For WMoS4 (single layer), the strain along a shortest lattice vector under uniaxial stress is varied until the minimum direct gap comes within 0.002 eV of 1.834 eV. All runs use PBEsol in GPAW. The choice of setting is limited to -1.5, -0.75, 0, +0.75 and +1.5 %.

The first calculation is done at −0.75 %. It gives 1.827 eV. The value is below the target. A second run at 0 % is needed to find the direction. It gives 1.806 eV. Moving that way made things worse. The other side is tried next, at −1.5 %. The result is 1.833 eV. That is within the allowed distance from 1.834 eV. The search is complete.